**Finding the share of Co replaced by Ir that gives CoSn (P6/mmm) a chosen Young's modulus**

The Young's modulus of CoSn (P6/mmm) is to be brought to 221 GPa, within 1 GPa, by choosing the share of Co replaced by Ir. PBEsol calculations in the unnamed plane-wave code are used. The possible settings are 0, 33.3, 66.7 and 100 %. Values between them were not calculated.

At 0 %, the first result is 204 GPa.

A result that is too low at an extreme setting leaves settings on one side only. The search therefore continued with 33.3 %. This run gave 206 GPa.

The last step went the right way but not far enough. The next run is at 100 %, further on. It gives 221 GPa.

This is close enough to the target. The search took three runs in all.

A full list of the runs follows. The table keeps the order in which they were made.

| share replaced (%) | Young's modulus (GPa) |
|---|---|
| 0 | 204 |
| 33.3 | 206 |
| 100 | 221 |